Which of these 11 crystals with the spinel structure has a transverse speed of sound of 1.98 km/s, to within 0.09 km/s? We work through them one at a time with SevenNet-l3i5 in SevenNet 0.13.0.

For each candidate, the volume per atom is known from earlier calculations and is given in the following table.

| candidate | volume per atom (Å³) |
|---|---|
| MnGa2O4 | 11.3 |
| MgAl2O4 | 9.7 |
| Ti2FeS4 | 17.9 |
| ZnGa2O4 | 10.8 |
| Sc2ZnO4 | 12.2 |
| ZnAl2O4 | 9.8 |
| ZnIn2O4 | 13.3 |
| Mg2PbO4 | 12.5 |
| MgAl2Se4 | 22.7 |
| MgGa2O4 | 10.8 |
| Mn2SiO4 | 11.0 |

To pick candidates we lean on earlier results for crystals with the spinel structure: those with a larger volume per atom mostly have a lower transverse speed of sound. We begin with ZnGa2O4 and obtain 3.47 km/s. To bring the value down we choose a larger volume per atom: ZnIn2O4 has 13.3 Å³ and gives 2.98 km/s. A linear estimate from the last two results points to a volume per atom of about 18.4 Å³. The closest remaining candidate is Ti2FeS4, at 17.9 Å³. It gives 1.95 km/s. This is close enough to the target of 1.98 km/s, and the search ends with this crystal after three runs.